Here the target is a minimum direct gap of 0.436 eV, within 0.070 eV. There are 10 crystals that contain cadmium to choose from. We work through them one at a time with WC in ABINIT. Structural relaxation was done first, with r2SCAN, not with the method used for the values here.

The mean atomic mass is already known for every candidate. It is listed below.

| candidate | structure | mean atomic mass (u) |
|---|---|---|
| ZnCdSeS | Pmm2 | 72 |
| BeCdSeS | Pmm2 | 58 |
| ZnCdSi2O6 | R3 | 33 |
| CsCdCl3 | cubic perovskite | 70 |
| Cd5TeSe2S2 | I-4m2 | 91 |
| MgCdSeS | Pmm2 | 62 |
| CdTe | zinc blende | 120 |
| CdPbTeSe | P3m1 | 132 |
| AlInCdTe4 | I-4 | 109 |
| AlTlCdTe4 | I-4 | 122 |

Earlier results for crystals that contain cadmium show a pattern. Those with a higher mean atomic mass mostly have a smaller minimum direct gap. This guides our choice. First up is BeCdSeS, with a result of 1.387 eV. This is above the target. Next comes Cd5TeSe2S2, whose mean atomic mass is higher: 91 u. It gives 0.333 eV. This is below the target. Next comes ZnCdSeS, whose mean atomic mass is lower: 72 u. It gives 0.799 eV. No match, then. The mean atomic mass of the wanted crystal ought to lie between 72 u and 91 u. That follows from the results and from the rule that guided the search. Yet none of the remaining candidates has a mean atomic mass in that range. The best result was for Cd5TeSe2S2: 0.333 eV.